This section follows a search through 11 crystals of space group P-4m2 that contain tin for a Debye temperature of 399.8 K, with a tolerance of 10.0 K, where each candidate was calculated in turn with PET-OMat-S in UPET.

Previous calculations supply the volume per atom for all candidates, listed in the table that follows.

| candidate | volume per atom (Å³) |
|---|---|
| Si3Sn | 23.8 |
| HfGe2Sn | 29.7 |
| MgSnN2 | 14.3 |
| Mg2Cu2SnSb | 20.1 |
| ZrHfPd2Sn2 | 21.6 |
| Si7Sn | 22.1 |
| PtSnS4 | 22.8 |
| SnC3 | 10.4 |
| Si14GeSn | 21.4 |
| SiGeSn2 | 29.0 |
| GeSn2C | 22.6 |

For crystals of space group P-4m2 that contain tin, previous results indicate that the Debye temperature is mostly lower when the volume per atom is larger, and the search made use of this. The first calculation, for SiGeSn2, gives a Debye temperature of 271.7 K. As the result falls short of the target, Si3Sn, with a smaller volume per atom of 23.8 Å³, is calculated next and gives 397.2 K. The value is close enough to 399.8 K to identify this crystal as the one sought, after two runs.